The task is to find, among 10 crystals of space group P3m1 that contain nitrogen, one with a band gap of 0.24 eV ± 0.03 eV. Candidates are calculated one after another with PBE in VASP 6.6.1. All calculations start from structures that were relaxed earlier with PBEsol.

The table gives the known mean atomic mass of all candidates.

```
candidate,mean atomic mass (u)
RuW3CN3,88.3
WMoN2,77.0
InBN2,38.4
B2PN,16.7
Ta2NbVN4,70.2
AlIn2N3,49.8
Zr3WMo2N6,61.1
TiW3C2N2,81.4
AlGaB2N4,21.8
YAl3Ga2N6,32.8
```

For crystals of space group P3m1 that contain nitrogen, earlier results suggest that the mean atomic mass and the band gap mostly move in opposite directions. Candidates with a higher mean atomic mass are therefore expected to have a smaller band gap. The first run is for YAl3Ga2N6 and gives 0.63 eV. The result lies above the target, which points to a higher mean atomic mass. The next candidate is InBN2, with 38.4 u, and it gives 0.84 eV. The rule of thumb fails for InBN2, whose result moved away from the target. The mean atomic mass is not all that counts, and further candidates are tried. Because the last result exceeds the target, AlIn2N3 is taken next for its higher mean atomic mass of 49.8 u. Its result is 0.24 eV. This value satisfies the tolerance, and the search among the crystals stops with this one.